Searching among crystals that contain sodium for a given formation energy

The aim is to identify, among 13 crystals that contain sodium, one with a formation energy of -1.10 eV/atom within 0.09 eV/atom, and to this end the candidates are calculated one at a time with PBEsol in VASP.

For each of the candidates, the volume per atom is known from previous calculations, as summarised in the table that follows.

| candidate | volume per atom (Å³) |
|---|---|
| Na2Be2SbAs (P-6m2) | 20.73 |
| Na2Li2SO (R-3m) | 15.98 |
| NaIn2AgSe4 (I-4) | 28.75 |
| Na3LiBr4 (Pm-3m) | 24.70 |
| Na2PClO8 (P3) | 25.86 |
| Na5InSe2S2 (P2_1) | 24.48 |
| NaWO3 (cubic perovskite) | 11.72 |
| NaSnO3 (P4mm) | 14.83 |
| Na6SeC (R-3m) | 26.81 |
| Na6ZnTl2 (C2/m) | 28.76 |
| NaLiTi4O8 (F-43m) | 10.96 |
| Na3InS2 (Pmmm) | 27.33 |
| Na2MoSnO6 (R-3) | 11.71 |

For crystals that contain sodium, earlier results indicate that a larger volume per atom mostly comes with a higher formation energy. This relation is used to direct the search. The first candidate is NaWO3, and its formation energy is calculated to be -2.20 eV/atom. The result is too low, so a candidate with a larger volume per atom is needed, and Na2Be2SbAs, at 20.73 Å³, gives -0.23 eV/atom. Drawing a straight line through the two most recent results places the target near a volume per atom of 16.75 Å³, so Na2Li2SO, the closest of those left at 15.98 Å³, is calculated next and yields -1.14 eV/atom. The search therefore ends with this crystal, which matches the target of -1.10 eV/atom after three runs.